**Which strain along [0001] under uniaxial stress gives GeC (P6_3mc) the wanted birefringence**

At which strain along [0001] under uniaxial stress does the birefringence of GeC (P6_3mc) reach -0.07, within 0.01? We answer this with r2SCAN+D3(BJ)-ATM calculations in the unnamed code. The choice of settings is limited to -4.5, -3, -1.5 and 0 %.

A first run at -3 % returns -0.04. Since the value is too high and the direction is unknown, we try -1.5 %. This gives 0.00. The last two runs define a line that meets the target near -4.1 %. Running at -4.5 %, the nearest setting, gives -0.07. The value is close enough to the target, so the search ends after three runs.